Which of 10 crystals that contain oxygen has a maximum zone-centre phonon frequency without LO shift of 967 cm⁻¹, within 10 cm⁻¹? The maximum zone-centre phonon frequency without LO shift is calculated for one candidate at a time with CHGNet 0.3.0 in the chgnet package. The table below lists the bulk modulus of each candidate, taken from earlier calculations.

```
candidate,bulk modulus (GPa)
MgTiO3 (Imma),183.21
Ta3VO8 (P2/m),140.69
BaCaMn2O6 (P4/mmm),106.04
Ba2VBiO6 (P4/mmm),104.85
MgCd2HgO4 (R3m),90.52
CrWO6 (Fm-3m),179.58
W2MoO9 (P-3m1),190.14
Sc2FeRuO6 (R3),125.05
Mn3SO6 (R-3),207.76
ZrHfGe2O8 (C222),166.20
```

Earlier results for crystals that contain oxygen show that those with a higher bulk modulus mostly also have a higher maximum zone-centre phonon frequency without LO shift. This guides the choice of candidates. Starting with MgCd2HgO4, the calculation gives 515 cm⁻¹. For W2MoO9, chosen for its higher bulk modulus of 190.14 GPa after a result that was too low, the calculation gives 967 cm⁻¹. This is the crystal that was looked for, and the search ends here.